To find which of 14 crystals that contain aluminium reaches a density of 4.909 g/cm³, to within 0.100 g/cm³, the candidates go through LDA calculations in CP2K one at a time. For each candidate, the table below gives its mean atomic mass, which is known beforehand.

| candidate | mean atomic mass (u) |
|---|---|
| AlGaPN (P222_1) | 35.4 |
| Al2CdTe4 (I-4) | 96.7 |
| HgAl2Se4 (I-4) | 81.5 |
| MgAl2O4 (spinel) | 20.3 |
| Al3BAs2P2 (Fmm2) | 37.9 |
| AlIn3N4 (P3m1) | 53.4 |
| AlSbP2 (P-4m2) | 52.7 |
| AlBSbAs (Pmm2) | 58.6 |
| MgAl2Ga (I-4m2) | 37.0 |
| Al2Ga3InAs6 (P3m1) | 69.0 |
| AlGa2Sb3 (P3m1) | 88.6 |
| ScAlO3 (R-3) | 24.0 |
| Al3Ag5 (C2) | 77.5 |
| Al6Se7 (P2_1/m) | 55.0 |

The search is guided by earlier results for crystals that contain aluminium, in which a higher mean atomic mass usually came with a higher density.

For AlGaPN, the first candidate, the result is 3.982 g/cm³. The value is below the target, so the next choice is AlSbP2, with a higher mean atomic mass of 52.7 u, and it gives 3.649 g/cm³. The result for AlSbP2 moved away from the target, against the rule of thumb, so mean atomic mass is not all that counts. The search continues. Since the result is too low, the search turns to HgAl2Se4, whose mean atomic mass is higher at 81.5 u. Its result is 5.516 g/cm³. If the last two results are joined by a straight line, the target falls at a mean atomic mass of roughly 72.1 u. Of the remaining crystals, Al2Ga3InAs6 (69.0 u) is nearest, and it yields 4.955 g/cm³. That matches the target of 4.909 g/cm³ within the tolerance, so the search ends with this crystal.